**A search of crystals that contain gallium for a prescribed minimum direct gap**

For 16 crystals that contain gallium, the minimum direct gap is not yet known. The crystal that reaches 0.865 eV, within 0.050 eV, is located by calculating the candidates successively with r2SCAN+D4 in VASP 6.6.1. The crystal structures had previously been relaxed with PBE+D3(BJ), and these calculations were made on the relaxed structures.

Known in advance for all candidates is the mean atomic mass, as listed here:

```
candidate    structure  mean atomic mass (u)
Al2GaBN4         P-6m2                 23.82
GaInSeS             Pm                 73.89
Ga3InTeSe3        P3m1                 86.06
GaTe               R3m                 98.66
GaCuCl4           Cmmm                 45.84
Ga3InTe4          P3m1                104.30
Ga2TeSe          P-3m1                 86.50
GaIn3Te2Se2       P3m1                103.42
Ga2SeS            P3m1                 62.62
GaInSe2         Pmn2_1                 85.62
Ga3InSe4          P3m1                 79.98
GaIn3Te4          P3m1                115.57
LiGaO2            P4mm                 27.17
GaIn3TeSe3        P3m1                 97.34
Ga4Se3S           P3m1                 68.48
GaInTeSe         P-6m2                 97.78
```

The selection is guided by a trend found earlier for crystals that contain gallium: those with a higher mean atomic mass tend to have a smaller minimum direct gap.

Starting with Ga3InTeSe3, one obtains a minimum direct gap of 0.761 eV.

As the result falls short of the target, the next candidate should have a lower mean atomic mass. GaInSe2, with 85.62 u, gives 0.894 eV.

This value agrees with the target of 0.865 eV within the tolerance, so this crystal is the one sought.